We seek a crystal among 11 crystals that contain silicon with a density of 5.68 g/cm³, within 0.20 g/cm³. The density is computed for one candidate at a time. The calculations use LAK in VASP. For every candidate, the mean atomic mass is already known. It is listed below.

```
candidate	mean atomic mass (u)
SiPbP2 (I-42d)	74.3
HfTi2TaSi4 (Pmmm)	70.9
SnSiO4 (I-4)	35.1
Si5Ge4Sn (R3m)	55.0
Si3Ge4Sn2C (R3m)	62.4
SiGe2Sn (P-4m2)	73.0
Hf3WSi2 (C2)	129.2
TiSiGe (F222)	49.5
SiSn2Pb (Pmm2)	118.2
Si7Ge (Pm)	33.7
VNiSi (half-Heusler)	45.9
```

For crystals that contain silicon, mean atomic masses and densities mostly rise together in earlier results. So a higher mean atomic mass points to a higher density. The choice follows this rule.

First candidate: SnSiO4, with a density of 3.26 g/cm³.

The value is too low. We choose Si3Ge4Sn2C, whose mean atomic mass is higher, at 62.4 u. It returns 4.59 g/cm³.

A straight line through the last two results puts the target at a mean atomic mass of about 84.8 u. Among those left, SiPbP2 comes nearest, at 74.3 u. It gives 5.15 g/cm³.

Too low. The next candidate needs a higher mean atomic mass. We take SiSn2Pb, at 118.2 u. The result is 5.64 g/cm³.

This crystal meets the target of 5.68 g/cm³. The search stops here.